This search looks through 11 films that contain rhenium for a surface energy of 3.46 J/m², within 0.10 J/m². I ran PBEsol calculations in Quantum ESPRESSO for one candidate after another. For each candidate, the mean nearest-neighbour distance from earlier calculations is as follows.

| candidate | crystal structure | film | mean nearest-neighbour distance (Å) |
|---|---|---|---|
| RuRe(10-10) | R-3m | 6.3 Å | 2.58 |
| AlRe2B2(110) | Cmmm | 8.8 Å | 2.08 |
| ReMo2(100) | Fmmm | 6.2 Å | 2.53 |
| Ba2LiReO6(110) | Fm-3m | 11.4 Å | 2.06 |
| CsReN2F2(001) | C2/c | 12.2 Å | 1.99 |
| ReTe2(001) | Pa-3 | 13.1 Å | 2.64 |
| ReW2(001) | Fmmm | 6.6 Å | 2.64 |
| CsReO4(001) | I4_1/amd | 11.0 Å | 1.96 |
| MnAl2ReSn2(001) | P-4m2 | 12.2 Å | 2.64 |
| AgReO4(001) | I4_1/a | 5.7 Å | 1.85 |
| MgReN2(11-20) | P6_3/mmc | 5.8 Å | 2.01 |

Earlier results for films that contain rhenium link the two properties: a larger mean nearest-neighbour distance mostly means a higher surface energy. I pick the candidate accordingly.

1. Starting candidate: AgReO4(001), result 0.21 J/m².
2. The result is below the target. Next came RuRe(10-10), with a larger mean nearest-neighbour distance of 2.58 Å, which gave 3.43 J/m².

With this result inside the tolerance, I have found the crystal, after two runs.